Searching among crystals that contain arsenic for a crystal with a chosen maximum zone-centre phonon frequency without LO shift

Target for this search: a maximum zone-centre phonon frequency without LO shift of 351.8 cm⁻¹, within 7.0 cm⁻¹, among 9 crystals that contain arsenic. Candidates are calculated in turn with PBEsol in GPAW. Listed here is volume per atom for the candidates, as found in earlier calculations.

| candidate | volume per atom (Å³) |
|---|---|
| AlGa3SbAs3 (Cm) | 24.326 |
| GaInAs2 (P-4m2) | 25.480 |
| Al3AsP2 (P3m1) | 21.308 |
| AgSn2AsBr2 (P-6m2) | 26.221 |
| Hg2AsBr (P3m1) | 27.272 |
| Na3As (Fm-3m) | 22.291 |
| Al3Ga4As7 (P1) | 23.006 |
| ZnSnAsP (I2_12_12_1) | 23.584 |
| NaSn2AsBr2 (P-6m2) | 27.549 |

For crystals that contain arsenic, earlier results indicate that maximum zone-centre phonon frequency without LO shift mostly falls where volume per atom is larger. The search uses this to pick candidates.

For the first candidate, Al3AsP2, the maximum zone-centre phonon frequency without LO shift comes out at 435.9 cm⁻¹.

Too high. Next is Al3Ga4As7, whose volume per atom of 23.006 Å³ is larger, with a result of 354.8 cm⁻¹.

With this result the crystal that was looked for has been found.